**Finding a given longitudinal speed of sound among crystals that contain lanthanum**

A longitudinal speed of sound of 3.9 km/s, within 0.1 km/s, is sought among 12 crystals that contain lanthanum. The longitudinal speed of sound of each candidate is obtained separately from a PBE calculation in Quantum ESPRESSO. The table below lists the volume per atom for each candidate, taken from earlier calculations.

| candidate | structure | volume per atom (Å³) |
|---|---|---|
| LaSb | rock salt | 35.08 |
| La3InSi | Pm-3m | 37.03 |
| LaBi | rock salt | 36.95 |
| La3PbC | Pm-3m | 28.88 |
| LaSnPb2 | P4/mmm | 29.95 |
| La2PN | P4/mmm | 23.58 |
| LaS | rock salt | 25.51 |
| LaScAs2O8 | I-4m2 | 13.90 |
| LaHg | CsCl type | 29.99 |
| La3Sn | Cu3Au type | 32.17 |
| LaSn2Pb | P4/mmm | 28.97 |
| LaSc2AlN4 | P2/m | 12.91 |

For crystals that contain lanthanum, earlier calculations indicate that where the volume per atom is larger, the longitudinal speed of sound is mostly lower. This trend steers the search.

The crystal LaHg comes first, and its longitudinal speed of sound turns out to be 2.8 km/s.

That is too low, so a crystal with a smaller volume per atom is chosen next: La2PN, whose volume per atom is 23.58 Å³. It gives 5.3 km/s.

A straight line through the last two results puts the target at a volume per atom of about 27.17 Å³. Of the candidates left, LaS comes nearest, at 25.51 Å³, and gives 4.9 km/s.

A linear estimate through the previous two points places the target at a volume per atom near 30.34 Å³. Of the untried candidates, LaSnPb2 with 29.95 Å³ lies closest and comes out at 2.9 km/s.

Following a straight line through the last two results, the target should lie at a volume per atom of about 27.73 Å³. The nearest candidate still available is La3PbC, with 28.88 Å³, and it gives 3.9 km/s.

The result lies within the allowed deviation from the target, and this crystal ends the search.